# Selection by band gap from crystals that contain selenium

Candidates are taken from 11 crystals that contain selenium and calculated one by one with the unnamed plane-wave code at the HSEsol level, until one has a band gap within 0.10 eV of 2.46 eV. Before the property calculations, each structure was relaxed with PBEsol. The candidates and their known mean atomic mass:

| candidate | structure | mean atomic mass (u) |
|---|---|---|
| AlGaCu2Se4 | I-4 | 67.5 |
| ZnAlGaSe4 | I-4 | 68.3 |
| NbV3Se8 | C2/m | 73.1 |
| Zn3SeS2 | Imm2 | 56.5 |
| Zn4Se3S | R3m | 66.3 |
| Hg2Pb2TeSe3 | Pm | 147.5 |
| Mg3Zn2CdSe6 | P31m | 65.8 |
| Cd4Hg2SeS5 | P3m1 | 90.8 |
| GeSb2Te3Se | Imm2 | 111.1 |
| Zn4Te2SeS | P2/m | 78.5 |
| Mg4Se3S | R3m | 45.8 |

In earlier results for crystals that contain selenium, mean atomic mass and band gap mostly move in opposite directions: a higher mean atomic mass means a smaller band gap. This informs which candidate is tried. The search starts with AlGaCu2Se4, which gives 1.68 eV. Below target. A candidate with a lower mean atomic mass is taken: Mg4Se3S, mean atomic mass = 45.8 u, giving 3.53 eV. A straight line through the last two results puts the target at a mean atomic mass of about 58.4 u. Of the candidates left, Zn3SeS2 comes nearest, at 56.5 u, and it gives 2.86 eV. Linear estimate from the last two results: mean atomic mass ≈ 62.9 u. Nearest remaining candidate: Mg3Zn2CdSe6 (65.8 u), result 2.52 eV. This is the crystal being searched for, and the search ends.